### A target longitudinal speed of sound among crystals with the spinel structure

We search 8 crystals with the spinel structure for a longitudinal speed of sound of 7.08 km/s, within 0.08 km/s, running r2SCAN in the unnamed plane-wave code for one candidate at a time.

The table below lists the volume per atom for each candidate, taken from earlier calculations.

| candidate | volume per atom (Å³) |
|---|---|
| ZnIn2O4 | 12.70 |
| MgRh2O4 | 11.15 |
| Sc2ZnO4 | 11.87 |
| Zn2SnO4 | 11.51 |
| Cd2SnO4 | 13.87 |
| Mg2SnO4 | 11.25 |
| ZnAl2O4 | 9.42 |
| MgCo2O4 | 9.42 |

Earlier results for crystals with the spinel structure point to a trend. A larger volume per atom mostly comes with a lower longitudinal speed of sound, so we pick candidates accordingly.

The first candidate is ZnAl2O4, with a longitudinal speed of sound of 8.82 km/s.

That result is too high, so a crystal with a larger volume per atom comes next: Sc2ZnO4, whose volume per atom is 11.87 Å³. It gives 7.87 km/s.

The last value is too high. A larger volume per atom points to ZnIn2O4, at 12.70 Å³, which gives 6.02 km/s.

The search comes up empty this time. Every result so far, together with the rule we followed, points to a volume per atom between 11.87 Å³ and 12.70 Å³ for the wanted crystal. Yet no untried candidate has a value in that window. Sc2ZnO4 came closest, with 7.87 km/s.